Finding the biaxial strain in the (001) plane that gives Hf2Ge (I4/mcm) a desired strain normal to the plane

Calculations with MACE-MPA-0 in MACE are used to determine the biaxial strain in the (001) plane at which Hf2Ge (I4/mcm) reaches a strain normal to the plane of 1.6 %, allowing a deviation of 0.2 %. Calculations are available only at -2, -1, +1 and +2 %, so the answer can be given only in terms of these settings.

The first setting tried is +1 %, which gives -0.7 %.

The present value is too low. Given that a crystal that is stretched in a plane usually gets thinner across it, the appropriate step is towards -1 %, and the run at that setting returned 0.8 %.

The last two runs, joined by a straight line, suggest that the target lies at about -2.1 %. The next run therefore uses -2 %, the nearest setting available, and gives 1.6 %.

No further calculation is required, as this result already lies within the tolerance.